Goal: find the strain along [100] under uniaxial stress that gives TiTa2C3 (C2/m) a mean nearest-neighbour distance of 2.128 Å, to within 0.004 Å. Each run is a CHGNet 0.3.0 calculation in the chgnet package. The available settings are -4.5, -3, -1.5 and 0 %. No other settings can be run.

The first run, at 0 %, gives 2.197 Å. The value so far is too high. Since stretching a crystal usually moves its atoms apart, the next setting is -1.5 %. It gives 2.175 Å. A straight line through the last two points gives about -4.7 %. The nearest available setting is -4.5 %. It yields 2.125 Å. This is within the tolerance, so the search ends.